## NiPd5Br2 (single layer): the mean nearest-neighbour distance as a function of the biaxial strain in its plane

For NiPd5Br2 (single layer), the mean nearest-neighbour distance is to be brought to 2.6459 Å, within 0.0006 Å, by varying the biaxial strain in its plane. Calculations with PBEsol in the unnamed code supply the values. Calculations are available only at -1.5, -0.75, 0, +0.75 and +1.5 %.

Run one is made at 0 % and gives 2.6394 Å. Since the value is too low and one run cannot indicate the direction, -0.75 % is tried next and gives 2.6427 Å. A straight line through the last two runs reaches the target at about -1.48 %. The nearest available setting is -1.5 %, which gives 2.6463 Å. The search ends here, after three runs. The result is within the tolerance.